# The work function across sheets that contain hafnium and the choice of a candidate

In this protocol the work function of 12 sheets that contain hafnium is calculated one crystal after the other with PBE in GPAW until one of them reaches 5.532 eV within 0.050 eV.

Values of the mean nearest-neighbour distance from earlier calculations are available for all candidates and are listed below.

```
candidate    mean nearest-neighbour distance (Å)
HfWS4                                      2.459
HfBiCl                                     2.797
HfWSe4                                     2.592
ZrHfVSe6                                   2.609
Zr3HfTe4Se4                                2.757
HfTe2                                      2.897
HfNb3S8                                    2.493
ZrHfTaSe6                                  2.639
Hf4Te3Se2S3                                2.652
HfMnPTe2                                   2.633
HfWTe4                                     2.792
ZrHf2SnSe8                                 2.699
```

Since earlier results for sheets that contain hafnium show a smaller work function mostly accompanying a larger mean nearest-neighbour distance, this relation serves as a guide in the search. The first candidate is ZrHfTaSe6, for which the work function comes out as 4.995 eV. Since the result lies below the target, we turn to a crystal with a smaller mean nearest-neighbour distance, namely HfNb3S8 at 2.493 Å. It gives 6.042 eV. By a straight line through the last two results, the target lies near a mean nearest-neighbour distance of 2.564 Å. HfWSe4 comes closest among the rest (2.592 Å) and gives 5.529 eV. The crystal therefore matches the target within the tolerance and is the one the search was looking for.